At what biaxial strain in the (001) plane does In2SiGeO7 (Cm) attain a minimum direct gap of 4.15 eV, to within 0.02 eV? Calculations with HSE06@PBE in GPAW 26.7.0 are used to answer this. The geometries were taken from an earlier relaxation with PBEsol. Calculations are available only at the following settings: 0, +1.2, +2.4 and +3.6 %.

A first calculation is made at 0 % and returns 4.27 eV. The first run used the extreme setting, and the value it gave is too high. Only settings on one side of the range remain, so +2.4 % is tried next. It gives 4.02 eV. A straight line through the last two results reaches the target at about +1.2 %. The nearest available setting, +1.2 %, gives 4.15 eV. This agrees with the target of 4.15 eV within the tolerance, and the search ends after three runs.